### Adjusting the volume per atom of Hf2CdAg (P4mm) by biaxial strain in the (001) plane

For Hf2CdAg (P4mm), the task is to locate the biaxial strain in the (001) plane that gives a volume per atom of 20.658 Å³, with a tolerance of 0.030 Å³. The runs are done with PW91 in VASP 6.6.1. Runs exist for -1.5, 0, +1.5 and +3 % and for no other settings, so the question has to be answered on this grid.

The first run, at 0 %, gives 20.879 Å³.

Our current result is too high. We know from physics that stretching a crystal usually gives it more volume. This points to -1.5 % as the next setting, and the calculation gives 20.677 Å³. This result is close enough to the target of 20.658 Å³, and the search stops after two runs.